### Finding the biaxial strain in the (001) plane that gives Nb2O5 (C2/m) a prescribed band gap

Calculations with LDA in SIESTA 5.4.2 are used to determine the biaxial strain in the (001) plane at which the band gap of Nb2O5 (C2/m) equals 1.89 eV, within 0.01 eV. The geometries were taken from an earlier relaxation carried out with HSE06. Only a limited set of settings is available for the calculations, namely -3.6, -2.4, -1.2 and 0 %.

A starting value of 1.76 eV is obtained at 0 %. At the first setting, which lies at one end of those available, the value is too low. It follows that the next candidate is -2.4 %. This run gives 1.89 eV. Since this lies within the tolerance, no further run is needed.